Finding the thickness of a film with (100) faces that gives Sr3SiO (Pnma) a chosen ionisation energy

The question here is which thickness of a film with (100) faces sets the ionisation energy of Sr3SiO (Pnma) to 2.012 eV, within 0.030 eV, and we answer it with r2SCAN calculations in the unnamed code. Only the settings 3.5, 7.1, 10.6 and 14.1 Å are open to calculation.

At 10.6 Å, the first run yields 1.895 eV. To find the direction from a value that is too low, we add a run at 14.1 Å, which yields 1.842 eV. We reverse direction and run at 7.1 Å, since the last step leads away from the target. This yields 2.003 eV. With this value inside the tolerance, no further run is needed.